**Searching crystals with the cubic perovskite structure that contain oxygen for a wanted density**

The question is which of 11 crystals with the cubic perovskite structure that contain oxygen has a density of 7.23 g/cm³, within 0.20 g/cm³. The density is calculated with RPBE in SIESTA, one candidate at a time. The mean atomic mass of each candidate is already known and is listed below.

| candidate | mean atomic mass (u) |
|---|---|
| BaZrO3 | 55 |
| YAlO3 | 33 |
| HfPbO3 | 87 |
| SrHfO3 | 63 |
| CaZrO3 | 36 |
| SrZrO3 | 45 |
| BaMoO3 | 56 |
| KTaO3 | 54 |
| BaNbO3 | 56 |
| BaIrO3 | 76 |
| BaBiO3 | 79 |

In earlier results for crystals with the cubic perovskite structure that contain oxygen, the density was mostly higher where the mean atomic mass was higher. I took this as the guide for the search.

1. KTaO3 comes first. The calculation gives 6.69 g/cm³.
2. Since the value is too low, the next choice is SrHfO3, whose mean atomic mass is higher at 63 u. The result is 7.17 g/cm³.

So this crystal is the one that was wanted, and no further candidates need to be checked.